**Setting the volume per atom of Y6ScInN8 (P2/m) through the choice of biaxial strain in the (100) plane**

Task: find the biaxial strain in the (100) plane at which Y6ScInN8 (P2/m) has a volume per atom of 13.940 Å³ ± 0.010 Å³, using PET-MAD-S 1.6 in UPET 0.3.1. Calculations are limited to the settings -1.5, -1, -0.5 and 0 %.

We start at 0 % and obtain 14.030 Å³. So far the result is too high, and stretching a crystal usually gives it more volume. The search therefore moves to -0.5 % and obtains 13.935 Å³. The result is close enough to 13.940 Å³, and the search ends here. By interpolation, the setting for exactly 13.940 Å³ is about -0.474 %.